Question: which of 9 crystals of three elements has a band gap of 3.5 eV, within 0.1 eV? The band gap is calculated with PBEsol in VASP, one candidate at a time.

From earlier calculations, the candidates have the following formation energies:

```
candidate	formation energy (eV/atom)
Rb2ZrCl6 (Fm-3m)	-2.02
LaAl2Ag (P4/nmm)	-0.23
Rb2MoO4 (spinel)	-2.11
SnSiO4 (P6_3mc)	-2.04
Zn2GeO3 (Cm)	-1.29
Hf2GeO6 (I4/mmm)	-2.73
LiTaS3 (R3c)	-1.00
Co3Ni2Si10 (Immm)	-0.57
TaSi4Ge5 (I-4m2)	0.31
```

Earlier results for crystals of three elements show that those with a higher formation energy mostly have a smaller band gap. This guides the choice.

1. TaSi4Ge5 is calculated first and gives 0.0 eV.
2. Since the value is too low, the next candidate has a lower formation energy: Rb2ZrCl6, with -2.02 eV/atom. Result: 3.5 eV.

The search is over: this is the crystal sought. Total: two runs.